Using LDA in the unnamed plane-wave code, I calculate the ionisation energy of 10 films with (100) faces one by one until one comes to 6.26 eV, within 0.07 eV.

From earlier calculations I already know the band gap of every candidate:

| candidate | crystal structure | film | band gap (eV) |
|---|---|---|---|
| Sr2HfSnO6(100) | I4/m | 8.5 Å | 2.59 |
| Cs2TiIBrCl4(100) | I4mm | 14.8 Å | 1.23 |
| Sc2SeS2(100) | I-4m2 | 3.8 Å | 1.43 |
| Si2Ge3C(100) | Imm2 | 3.6 Å | 0.81 |
| ZrSi3O8(100) | Cmmm | 8.9 Å | 1.95 |
| Sr2ZrTiO6(100) | I4/m | 8.3 Å | 3.02 |
| TiO2(100) | C2/m | 11.5 Å | 2.82 |
| Te5Se(100) | C2 | 11.8 Å | 0.57 |
| Bi2SeO2(100) | I4/mmm | 7.7 Å | 1.37 |
| CeO2(100) | I4_1/amd | 8.5 Å | 1.72 |

Among films with (100) faces, earlier results show that a larger band gap mostly comes with a higher ionisation energy. So I use the band gap to decide which candidate to try. Starting with CeO2(100), I find 5.51 eV. I need a higher value, so I go to a crystal with a larger band gap. For Sr2HfSnO6(100), with 2.59 eV, I get 6.30 eV. This is the crystal I was looking for, so the search ends after two runs.